Dependence of the distance to the site's neighbours of Co4Si3Ge (R3) on share of Co replaced by Pt

A search was made for the share of Co replaced by Pt that brought the distance to the site's neighbours of Co4Si3Ge (R3) to 2.6318 Å, within 0.0050 Å, using calculations with PBEsol in VASP. Only the settings 0, 6.25, 12.5 and 25 % were accessible to the calculations.

The initial setting was 12.5 %, for which 2.6190 Å was obtained. The value was below the target. To establish the direction of change, a second run was made at 25 %, and it gave 2.6320 Å. As this was within the tolerance, the search stopped at that point. Interpolation between the runs indicated that exactly 2.6318 Å would be reached at about 24.81 %.